Goal: among 10 crystals that contain iron, find one with a formation energy of -0.401 eV/atom (tolerance 0.070 eV/atom). Each candidate is calculated separately in VASP at the PBEsol level.

Earlier calculations give the mean nearest-neighbour distance of each candidate:

```
candidate   structure  mean nearest-neighbour distance (Å)
Fe2SnPbO6      P4/mmm                                2.055
Fe2CoNi        I4/mmm                                2.466
MnFe3NiPt3       P2/m                                2.558
BaFe2O4        P6_322                                1.964
Fe2Co2Pt          R3m                                2.486
FeCoNi4Pt6     I4/mmm                                2.611
FeB              Cmcm                                1.964
BaSrFeCuO6      F-43m                                2.062
Mn3Fe3Sn2       P-6m2                                2.494
FeWN2        P6_3/mmc                                2.110
```

Choice of candidate uses a trend from earlier results: among crystals that contain iron, those with a larger mean nearest-neighbour distance mostly have a higher formation energy. Beginning with BaSrFeCuO6 gives -1.740 eV/atom. To bring the value up, MnFe3NiPt3 is chosen (mean nearest-neighbour distance 2.558 Å, larger). Result: -0.154 eV/atom. A straight line through the last two results puts the target at a mean nearest-neighbour distance of about 2.481 Å. Nearest among those left is Fe2Co2Pt (2.486 Å), which gives 0.075 eV/atom. For Fe2Co2Pt the value went the wrong way. The mean nearest-neighbour distance alone does not decide the outcome. Since the value is too high, a crystal with a smaller mean nearest-neighbour distance is chosen next. This is Fe2CoNi, with 2.466 Å, and it gives 0.006 eV/atom. To bring the value down, FeWN2 is chosen (mean nearest-neighbour distance 2.110 Å, smaller). Result: -0.397 eV/atom. Close enough to -0.401 eV/atom, so this crystal is the answer. Stopped after five runs.